Which of these 9 crystals of three elements reaches a volume per atom of 14.7 Å³, to within 0.4 Å³? To find out, we run SevenNet-l3i5 calculations in SevenNet, one crystal after another. We already have the mean atomic mass of all candidates. Here it is:

| candidate | mean atomic mass (u) |
|---|---|
| Cd5Se2S3 (R3m) | 82 |
| MnNi9Pt2 (P-3m1) | 81 |
| Ta6AgAu (Pm-3) | 174 |
| TiCrC2 (R-3m) | 31 |
| NaSnS2 (Imma) | 51 |
| ZrNb3O8 (Cm) | 41 |
| MnFeNi2 (Pmmm) | 57 |
| InAlN2 (Cm) | 42 |
| ScAl2N3 (P-3m1) | 23 |

In earlier results for crystals of three elements, the volume per atom was mostly larger where the mean atomic mass was higher. We use that to pick the next candidate.

To begin, we calculate ScAl2N3 and obtain 11.2 Å³. That is too low, so we move to a crystal with a higher mean atomic mass: NaSnS2, at 51 u. It gives 22.4 Å³. The last two results, joined by a straight line, point to a mean atomic mass near 32 u. Running TiCrC2, whose mean atomic mass of 31 u is the nearest among those left, gives 9.2 Å³. From the last two results, a linear estimate gives a mean atomic mass of about 39 u. ZrNb3O8, at 41 u, is the closest remaining candidate, and the calculation gives 14.5 Å³. That matches 14.7 Å³ within the tolerance, so this crystal is the one, found after four runs.